Which of 8 crystals with the zinc-blende structure has a band gap of 1.7 eV, within 0.1 eV? We calculate the band gap for one candidate at a time with LAK in VASP. Earlier calculations provide the volume per atom of every candidate. We collect them in the following table.

| candidate | volume per atom (Å³) |
|---|---|
| BeS | 14.64 |
| AlP | 20.77 |
| AlAs | 23.55 |
| ZnTe | 30.22 |
| BN | 5.96 |
| GeC | 12.23 |
| AlSb | 30.77 |
| AlN | 10.51 |

Within crystals with the zinc-blende structure, earlier results show the volumes per atom and band gaps mostly moving in opposite directions, with a larger volume per atom usually meaning a smaller band gap. This is what guides our choice.

For the first candidate, AlAs, the calculation gives 2.2 eV.

The result is above the target, so we pick a crystal with a larger volume per atom. ZnTe, at 30.22 Å³, gives 1.7 eV.

This is the crystal we were looking for, and the search ends here.